We want a crystal among 10 crystals of three elements whose minimum direct gap is 3.9 eV to within 0.1 eV. Each candidate is calculated separately with r2SCAN in GPAW. Known formation energies from earlier calculations, one per candidate:

| candidate | formation energy (eV/atom) |
|---|---|
| Zn2SiO4 (Pbam) | −2.050 |
| AlIn2Sb3 (I-4m2) | −0.247 |
| Ca3H2I4 (I4/mmm) | −1.365 |
| YTaO4 (P-4m2) | −3.330 |
| MgZn3O4 (Cm) | −1.940 |
| K2ICl (P4/mmm) | −1.984 |
| Zr3SiO8 (Amm2) | −3.307 |
| Nb2Pb3O8 (C2) | −2.156 |
| Hg2ICl (I4mm) | −0.585 |
| KPbCl3 (cubic perovskite) | −1.636 |

The choice follows a trend from earlier results for crystals of three elements: where the formation energy is higher, the minimum direct gap is mostly smaller.

The first calculation, for Zr3SiO8, gives a minimum direct gap of 4.1 eV. This is too high, so the next candidate has a higher formation energy: Nb2Pb3O8, at −2.156 eV/atom. It gives 3.9 eV. This crystal is the match, and the search concludes.